Calculations with LDA in CP2K search 10 crystals that contain lanthanum for a density of states near the Fermi level of 0.44 states/eV per atom, within 0.06 states/eV per atom. One candidate is calculated at a time. The crystal structures had been relaxed with r2SCAN before these calculations.

The table lists the candidates with their known mean atomic mass.

```
candidate           mean atomic mass (u)
La2Tl (P6_3/mmc)                   160.7
LaNi2P2 (I4/mmm)                    63.6
La2In (P6_3/mmc)                   130.9
La2NiO4 (I4/mmm)                    57.2
La2CuO4 (I4/mmm)                    57.9
LaC2 (I4/mmm)                       54.3
La2NiSnO6 (P4/mmm)                  55.1
LaCu5 (P6/mmm)                      76.1
LaNi5 (P6/mmm)                      72.1
RbLaV2O6 (Fm-3m)                    42.2
```

Earlier results for crystals that contain lanthanum show that those with a higher mean atomic mass mostly have a higher density of states near the Fermi level. This trend guided the choice of candidates. The first calculation, for LaNi5, gives 1.06 states/eV per atom. This lies above the target. A lower mean atomic mass is needed. RbLaV2O6 has 42.2 u and gives 0.33 states/eV per atom. A straight line through the last two results puts the target at a mean atomic mass of about 46.7 u. Of the remaining candidates, LaC2 comes nearest, with 54.3 u. It gives 0.31 states/eV per atom. The result for LaC2 goes against the rule of thumb. It lies further from the target. Factors other than the mean atomic mass matter as well. The search goes on. To bring the result up, we pick a crystal with a higher mean atomic mass, namely LaNi2P2 (63.6 u), and obtain 0.41 states/eV per atom. This is the crystal that was looked for. No further crystals were checked.